Question: which of these 11 crystals of space group Cmmm reaches a formation energy of −0.45 eV/atom, within 0.08 eV/atom? I answer it by calculating candidates one by one with r2SCAN in GPAW 26.7.0.

The table lists the mean atomic mass, which I already have for all candidates.

```
candidate   mean atomic mass (u)
Ti5V3Si8                   38.55
Ta2S5                      74.60
Zr3HfS8                    59.05
CuIr                      127.88
HfTi2Pb3O9                 69.32
TiMo7                      89.94
VCoO4                      28.98
NbMo3                      95.19
Mn4AlInB4                  40.48
AuRh3                     126.43
ZrTiSi2                    48.82
```

In earlier results for crystals of space group Cmmm, the formation energy is mostly higher when the mean atomic mass is higher. This tells me which candidate to try.

I start with Mn4AlInB4, whose formation energy comes out as −0.21 eV/atom.

Too high. I move to a lower mean atomic mass and choose VCoO4 (28.98 u), which gives −1.89 eV/atom.

Linear estimate: a mean atomic mass of about 38.84 u. Among the remaining crystals Ti5V3Si8 is closest, with 38.55 u, and I find −0.43 eV/atom.

This is the crystal I was looking for, found after three runs.